## The band gap of Al2GaAs3 (I-4m2) as a function of biaxial strain in the (001) plane

For Al2GaAs3 (I-4m2), the band gap depends on the biaxial strain in the (001) plane. We look for the setting that gives 0.62 eV, within 0.02 eV, using LDA in Quantum ESPRESSO 7.5. These results rest on structures relaxed with PBE, which is another method than the one used here. Only a fixed set of settings can be run: -2, -1, 0, +1 and +2 %.

Our first run is at 0 %. It yields 0.90 eV. Too high. Since one run gives no direction, the next run is at -1 %, and it yields 0.95 eV. The last step went the wrong way. The next run is on the other side, at +2 %, and gives 0.62 eV. That is close enough to 0.62 eV, and we can stop here.